We looked for the isotropic strain that brings the volume per atom of Li3Bi (Fm-3m) to 18.42 Å³, with a tolerance of 0.07 Å³, using PBEsol in the unnamed plane-wave code. Our choice was restricted to the settings we could actually run, which were 0, +0.33, +1.89 and +3.88 %.

We started at +1.89 % and got 19.46 Å³. Our current value is too high. From physics we expect that a stretched lattice has more volume per atom. Following that, we chose 0 %, and it gave 18.40 Å³. We stopped here, since this result is within the tolerance. In total the search took two runs. If we interpolate between our runs, the value would be exactly 18.42 Å³ at roughly +0.036 %.